A target Young's modulus among crystals of space group P4/mmm

Target: a Young's modulus of 439.84 GPa, within 10.00 GPa. Candidates: 8 crystals of space group P4/mmm. Each is calculated in turn with r2SCAN, using the unnamed plane-wave code.

Each candidate's volume per atom, as found in earlier calculations, is given in the table.

```
candidate  volume per atom (Å³)
YAlN2                    12.082
ScGaN2                   10.525
ZrVC2                    11.097
TaVW2                    15.691
ScInN2                   12.047
ScAlN2                   10.008
TiAl                     16.058
Hf2AlCu                  17.480
```

Guide: among crystals of space group P4/mmm, earlier results link a larger volume per atom with a lower Young's modulus in most cases.

1. Starting with Hf2AlCu, the calculation gives 135.57 GPa.
2. Since the value is too low, the next candidate has a smaller volume per atom: ScAlN2, with 10.008 Å³. Result: 436.26 GPa.

With this result the target 439.84 GPa is met, and this crystal is the answer.